The search is for one of 9 crystals of space group Pmc2_1 that contain silicon with a shear modulus of 54.9 GPa, give or take 0.6 GPa. Each candidate is calculated in turn with SevenNet-l3i5 in SevenNet 0.13.0. We can start from earlier results, which give the following values of formation energy for the candidates.

```
candidate   formation energy (eV/atom)
PdRuSi2                         -0.607
Ni3IrSi4                        -0.559
YVSi2                           -0.427
NbIr2MoSi2                      -0.724
CoNiSiGe                        -0.417
ScTaSiGe                        -0.541
ScNbSiGe                        -0.643
Ni2SiGe                         -0.405
Pd4SiGe                         -0.609
```

Previous results give us a rule of thumb for crystals of space group Pmc2_1 that contain silicon. When their formation energy is higher, their shear modulus is mostly lower, and this guides the choice. Our first calculation, for NbIr2MoSi2, gives 63.9 GPa. The result is above the target, so we turn to a crystal with a higher formation energy, namely ScNbSiGe (-0.643 eV/atom), which gives 57.9 GPa. A straight line through the last two results puts the target at a formation energy of about -0.603 eV/atom. Of the crystals left, PdRuSi2 comes closest, at -0.607 eV/atom, and it gives 55.3 GPa. After three runs, PdRuSi2 hits the target with 55.3 GPa.